For InP (zinc blende), we search for the biaxial strain in the (111) plane that gives a phonon-limited electron mobility at 300 K in the strained plane of 3980.9 cm²/(V s), with a tolerance of 20.0 cm²/(V s). The calculations use PBEsol in Quantum ESPRESSO 7.5. The mobility also draws on other calculations: HSE06 bands from VASP, and GGA electron–phonon couplings from Quantum ESPRESSO. Calculations are limited to this set: -0.75, 0, +0.75 and +1.5 %.

The first run, at +0.75 %, gives 3914.3 cm²/(V s). Since the value is too low and one run gives no direction, we try +1.5 % next, which gives 3986.7 cm²/(V s). That is close enough to 3980.9 cm²/(V s), and the search ends after two runs.